**Setting the minimum direct gap of MgS (rock salt) by varying the isotropic strain**

At which isotropic strain does the minimum direct gap of MgS (rock salt) reach 4.20 eV, within 0.05 eV? Calculations with PBE in the unnamed code answer this. Runs can only be done at -2.5, -2, -1.5, -1, 0, +0.5, +1, +2, +2.5 and +3 %. Nothing in between is available.

The first run, at 0 %, gives 3.60 eV.
With the value too low and no trend from one run, the next calculation at +3 % gives 2.96 eV.
A straight line through the two latest runs crosses the target at about -2.81 %. The run at -2.5 %, nearest to this, gives 4.22 eV.
This meets the tolerance, which ends the search after three runs.